The search covers 10 crystals that contain strontium, of which one with a Young's modulus of 83.7 GPa, to within 5.0 GPa, is required. Each candidate is calculated individually with PBEsol in VASP. The candidates, together with their mean nearest-neighbour distances from earlier calculations, are listed below.

\begin{tabular}{lrr}
\hline
candidate & structure & mean nearest-neighbour distance (Å) \\
\hline
SrCa & CsCl type & 3.89 \\
SrBrF & P4/nmm & 2.73 \\
SrLiGaP2 & I-4m2 & 2.60 \\
Sr3MgSe4 & Pm-3m & 3.03 \\
SrPtTeO6 & P312 & 2.03 \\
SrTiAl2O6 & P4/mmm & 1.96 \\
BaSr & CsCl type & 4.15 \\
BaSrAsCl & P4/mmm & 3.16 \\
NaSrIn3P4 & P-43m & 2.65 \\
Sr3CdO4 & Pm-3m & 2.52 \\
\hline
\end{tabular}

In earlier results for crystals that contain strontium, the mean nearest-neighbour distance and the Young's modulus mostly move in opposite directions, those with a larger mean nearest-neighbour distance having a lower Young's modulus. This serves as a guide to the choice. SrCa is calculated first and gives 16.2 GPa. The result lies below the target. A candidate with a smaller mean nearest-neighbour distance is therefore selected, namely BaSrAsCl, at 3.16 Å, and its calculation yields 54.2 GPa. The last two results, joined by a straight line, point to a mean nearest-neighbour distance of about 2.59 Å. This is best matched among the remaining candidates by SrLiGaP2 (2.60 Å), for which the value is 73.6 GPa. A linear estimate from the last two results suggests a mean nearest-neighbour distance of roughly 2.31 Å. Among the candidates left, Sr3CdO4 (2.52 Å) is nearest, and its calculation yields 148.6 GPa. The search concluded without a result after four runs. Taken together with the guiding criterion, the computed values indicate a mean nearest-neighbour distance between 2.52 Å and 2.60 Å for the sought crystal, but no untried candidate lies within that range. Of the crystals studied, SrLiGaP2 came nearest, with 73.6 GPa.